Aim: among 12 crystals of space group P3m1, find one with an effective electron mass of 0.293 mₑ, within 0.040 mₑ. Candidates are calculated one by one with PBE in CP2K. Relaxation of the structures was done earlier with PBEsol, not with the method used here.

The table lists the band gap of each candidate, as known from earlier calculations.

```
candidate      band gap (eV)
Al4GaInN6               1.53
MgZn2CdO4               0.44
Ga3InB2N6               0.92
HfSi2SnO8               2.96
Zn6Cd2Se3S5             0.88
AlGaBN3                 2.85
Zn5SnS6                 0.31
ZrSi2SnO8               3.10
AlGa2In3N6              0.51
TiSi2SnO8               3.49
Mg3Cd4HgSe4S4           1.24
Hg2Pb2SeS3              0.34
```

The choice is guided by earlier results for crystals of space group P3m1: a larger band gap has mostly come with a larger effective electron mass. First up is MgZn2CdO4, at 0.150 mₑ. Since the result falls short of the target, the next candidate is chosen with a larger band gap. This is Zn6Cd2Se3S5, with a band gap of 0.88 eV, and its calculation yields 0.130 mₑ. Against the rule of thumb, Zn6Cd2Se3S5 lands further from the target. The band gap alone does not decide the result, and the search continues. To go up, the next choice is Mg3Cd4HgSe4S4, whose band gap of 1.24 eV is larger. It gives 0.136 mₑ. The result is too low. Next comes Al4GaInN6, whose band gap is larger (1.53 eV). It gives 0.304 mₑ. The result meets the target of 0.293 mₑ, which ends the search with this crystal.